**Setting the mean nearest-neighbour distance of GeSnTe2 (R-3m) through the shear strain between [1-100] and [0001]**

Runs with PBEsol in VASP are to find the shear strain between [1-100] and [0001] at which the mean nearest-neighbour distance of GeSnTe2 (R-3m) is 2.9812 Å, within 0.0050 Å. Only 0, +2.25, +4.5 and +6.75 % are available as settings.

Beginning at 0 %: 3.0128 Å. Too high at the first run, which used the outermost setting. The next run therefore uses +4.5 % and gives 2.9517 Å. By a linear estimate the target lies at about +2.3 %. Next run at +2.25 %, the nearest setting: 2.9823 Å. This is within tolerance, and the search ends after three runs.